# GaInTeSe (R3m): setting the mean nearest-neighbour distance by changing the biaxial strain in the (0001) plane

The target is a mean nearest-neighbour distance of 2.6228 Å for GaInTeSe (R3m), with a tolerance of 0.0010 Å. The biaxial strain in the (0001) plane is varied, and each setting is calculated with PBE+D3(BJ) in VASP. Only the values -3, -2, -1 and 0 % can be sampled in the calculations.

We start at 0 %. The result is 2.6395 Å. The value is too high at this point. We moved to -2 %, since stretching a crystal usually moves its atoms apart. The new value is 2.6223 Å. The result is within the tolerance, so the search stops. In total we made two runs. By interpolation, the value would be exactly 2.6228 Å at about -1.94 %.